## Choosing biaxial strain in the (0001) plane to set the mean nearest-neighbour distance of NbWSe4 (P-6m2)

At which biaxial strain in the (0001) plane does the mean nearest-neighbour distance of NbWSe4 (P-6m2) reach 2.5801 Å, within 0.0010 Å? I answer this with PBE+D3(BJ) calculations in VASP 6.6.1. The settings I can compute are limited to 0, +1.2, +2.4 and +3.6 %.

I start at 0 % and obtain 2.5640 Å.

Result so far: too low. It is known that stretching a crystal usually moves its atoms apart, which points to +2.4 %. That run gives 2.5807 Å.

This result lies within the tolerance of the target, and I stop after two runs.

Exactly 2.5801 Å would lie at roughly +2.31 %, interpolating between runs.